The question is at which strain along the line at right angles to a shortest lattice vector under uniaxial stress the minimum direct gap of GeS (single layer) comes to 1.38 eV to within 0.01 eV. It is answered by calculations with PBEsol in VASP. No setting other than -0.8, 0, +0.8 and +1.6 % can be used in the runs.

At +1.6 % the first result is 1.47 eV.

The first run used an end setting of the range and its result was too high, so only settings on one side remain. The next is +0.8 %, which gives 1.43 eV.

Drawing a straight line through the two latest results puts the target near -0.20 %, so the next run is at 0 %. It gives 1.38 eV.

With this result inside the tolerance, the search is concluded.